Search for the pressure at which CuSbI2Cl2 (P3m1) reaches a target density

Which pressure gives CuSbI2Cl2 (P3m1) a density of 5.07 g/cm³, within 0.02 g/cm³? This is determined with PBE+D3(BJ) in GPAW. Calculations can be run at 0, 1, 2 and 3 GPa only.

The first run, at 3 GPa, gives 5.55 g/cm³. So far the result is too high, and because pressure raises the density, the search moves to 2 GPa: 5.41 g/cm³. A linear estimate through the last two results gives about -0.4 GPa. Nearest available is 0 GPa: 5.07 g/cm³. That is close enough to the target, so the search stops here.